At which biaxial strain in the (001) plane does the minimum direct gap of ZrSi2GeO8 (C2/m) reach 3.529 eV, within 0.008 eV? We answer this with r2SCAN calculations in GPAW. The workflow accepts only 0, +0.8, +1.6 and +2.4 % as settings, so the answer has to come from this list.

Our first run uses +1.6 % and returns 3.585 eV. Since the value is too high and one point gives no direction, we add a run at +0.8 %, which yields 3.640 eV. A straight line through the last two points meets the target at roughly +2.41 %. At +2.4 %, the nearest setting, we get 3.530 eV. This lies within the tolerance, so the search stops here after three runs.

The table gives the full list of runs in the order in which they were made.

| strain (%) | minimum direct gap (eV) |
|---|---|
| 1.6 | 3.585 |
| 0.8 | 3.640 |
| 2.4 | 3.530 |